At which biaxial strain in the (110) plane does the in-plane stress of ScS (rock salt) reach 2.816 GPa, within 0.300 GPa? We answer this with PBEsol calculations in GPAW 26.7.0. The calculations cover only the settings -1.5, -0.75, +0.75 and +1.5 %.

We begin at -0.75 % and obtain -1.507 GPa. So far the value is too low. Given that more stretching needs more tensile stress, the search turns to +1.5 %, where the calculation yields 2.818 GPa.

The value falls within the tolerance, which concludes the search. An interpolation between the runs puts the exact value of 2.816 GPa near +1.499 %.